Search over share of Te replaced by Se for a target bulk modulus in CdTe (zinc blende)

We search for the share of Te replaced by Se at which the bulk modulus of CdTe (zinc blende) reaches 36.4 GPa within 0.2 GPa, using PBE calculations in SIESTA 5.4.2. The available settings are limited to 0, 25, 50, 75 and 100 %.

At 100 %, the first calculation yields 45.2 GPa. The result at the extreme setting exceeds the target, which leaves settings on a single side. Of these, 50 % is the next to run, and it returns 38.8 GPa. A straight line through the last two runs reaches the target at about 31 %. The nearest available setting is 25 %, which gives 36.9 GPa. The direction is right but the step too small, so the next run uses 0 % and gives 36.0 GPa. No setting meets the tolerance. The target of 36.4 GPa lies between the results for 0 % and 25 %, which are neighbouring settings, but neither result falls within the tolerance. The closer of the two is 0 %, with 36.0 GPa. A linear interpolation between the two results reaches the target at about 11 %.